Using VASP with PBEsol, 9 films that contain indium are screened one at a time for a surface energy of 1.88 J/m², within 0.03 J/m².

Known values of the mean nearest-neighbour distance, from earlier calculations, are as follows.

```
candidate         crystal structure   film  mean nearest-neighbour distance (Å)
In2SbAs(11-20)                 P3m1  6.7 Å                                 2.67
Ga2InSb3(11-20)                P3m1  6.6 Å                                 2.68
NaInS2(11-20)                  R-3m  7.6 Å                                 2.56
Al3In2AsP4(100)                Imm2  4.0 Å                                 2.35
InTe(101)                    I4/mcm  8.1 Å                                 2.87
Ga2InAs2P(100)                 Imm2  4.0 Å                                 2.38
Al2GaInN4(11-20)               P3m1  4.8 Å                                 1.88
Ga2In2As3P(010)                  Cm  8.2 Å                                 2.45
InGaZnO4(11-20)                 R3m  6.6 Å                                 1.94
```

As earlier results for films that contain indium show, a larger mean nearest-neighbour distance usually means a lower surface energy. Candidates are chosen with this in mind.

Al3In2AsP4(100) was calculated first and gives 0.67 J/m². Next, Al2GaInN4(11-20), picked for its smaller mean nearest-neighbour distance of 1.88 Å because the last value was too low. It returns 1.86 J/m². Since this crystal fits, the search stops after two runs.